The target is a mean nearest-neighbour distance of 2.153 Å for CaZnO2 (Pmmn), with a tolerance of 0.001 Å. The setting to be varied is the biaxial strain in the (001) plane. All runs use PET-OMAD-S in UPET 0.3.1. Runs are possible at -2.4, -1.2, 0, +1.2 and +2.4 %, and at no other setting.

The first run, at 0 %, gives 2.162 Å. The current value is too high. We recall that stretching a crystal usually moves its atoms apart. This points to −1.2 % as the next setting, and the calculation gives 2.155 Å.

The direction was correct, yet the target was not reached. We continue to −2.4 %. The result is 2.150 Å. Neither −2.4 % nor −1.2 % gives a result within the tolerance, although the target of 2.153 Å lies between them. No other setting lies in between. The closest result is 2.155 Å, from −1.2 %. A straight line between the two points meets the target near −1.7 %.

The table below lists all runs described above, in the order in which they were made.

| strain (%) | mean nearest-neighbour distance (Å) |
|---|---|
| 0 | 2.162 |
| −1.2 | 2.155 |
| −2.4 | 2.150 |